## Dependence of the density of states near the Fermi level of Rb (bcc) on share of Rb replaced by Na

The share of Rb replaced by Na is sought at which Rb (bcc) has a density of states near the Fermi level of 0.66 states/eV per atom, with a tolerance of 0.02 states/eV per atom. Calculations with PBEsol in Quantum ESPRESSO decide the question. Runs can be performed at 0, 33.3, 66.7, 83.3 and 100 %, and at no other setting.

Run 1: at 33.3 %, result 0.70 states/eV per atom. This is too high. A single run does not show the direction of change, so a second run is made at 0 %, giving 0.90 states/eV per atom. The last step went the wrong way, so the next run is at 66.7 %, on the other side. It gives 0.60 states/eV per atom. The target 0.66 states/eV per atom is bracketed by the results for the adjacent settings 33.3 % and 66.7 %, and neither result is within the tolerance. Of the two, 33.3 % comes closer, at 0.70 states/eV per atom. Interpolating linearly, the target would be reached near 47 %.